We look among 9 crystals of space group Cm that contain tellurium for a formation energy of −0.51 eV/atom within 0.02 eV/atom, calculating one candidate after another with PBEsol in VASP.

Known mean atomic mass of each candidate:

| candidate | mean atomic mass (u) |
|---|---|
| Mg2Zn3CdTe2Se4 | 77.4 |
| Cd6Te5Se | 116.0 |
| Hg6Te5Se | 160.0 |
| Ge4TeSe2S5 | 61.4 |
| Mg3Cd3Te5Se | 93.9 |
| Mg2ZnPbTe4 | 103.9 |
| Mg7ZnTeSeS6 | 39.7 |
| Zn5Te3Se2 | 86.8 |
| Zn6Te5Se | 92.4 |

Among crystals of space group Cm that contain tellurium, a higher mean atomic mass has mostly gone with a higher formation energy in earlier results, and the choice follows this.

1. The first candidate is Mg7ZnTeSeS6, with a formation energy of −1.21 eV/atom.
2. The result is too low. Mg2ZnPbTe4, with the higher mean atomic mass of 103.9 u, follows and gives −0.51 eV/atom.

So this crystal is the one sought.